Search among crystals that contain silicon for a chosen band gap

This section describes a search among 13 crystals that contain silicon for a band gap of 0.60 eV, within a tolerance of 0.06 eV. Each candidate was calculated in turn with rSCAN as implemented in VASP 6.6.1.

The table below gives the formation energy for each candidate, as obtained in earlier calculations.

| candidate | structure | formation energy (eV/atom) |
|---|---|---|
| Si5Ge3SnC3 | P3m1 | 0.285 |
| Ti4PdPt3Si2Sn2 | Cmm2 | -0.876 |
| RuSi | CsCl type | -0.613 |
| Ti4PdPt3Si3Sn | R3m | -0.903 |
| TaVSiGe | Pmm2 | -0.190 |
| VCoSi | half-Heusler | -0.547 |
| HfSiC2 | P3m1 | -0.204 |
| SiGe2Sn | P-4m2 | 0.076 |
| NiSi2 | fluorite | -0.329 |
| HfPtSi | half-Heusler | -1.110 |
| SiO2 | Ima2 | -3.058 |
| Si3GeSn4 | Pmm2 | 0.141 |
| WMoSiC | P3m1 | -0.050 |

Among crystals that contain silicon, a higher formation energy mostly goes with a smaller band gap, according to earlier results. This guides which candidate to try next.

For the first candidate, TaVSiGe, the calculation yields a band gap of 0.00 eV.

The value lies below the target. A crystal with a lower formation energy is therefore next: VCoSi, whose formation energy is -0.547 eV/atom. It gives 0.79 eV.

Fitting a straight line to the last two results gives a formation energy of about -0.461 eV/atom for the target. The next candidate is NiSi2 (-0.329 eV/atom), the nearest one remaining, which gives 0.00 eV.

We ended the search at this point. Both the values obtained so far and the rule used to pick candidates indicate that the wanted crystal should have a formation energy between -0.547 eV/atom and -0.329 eV/atom. No candidate left untried lies in this window. The nearest value came from VCoSi (0.79 eV).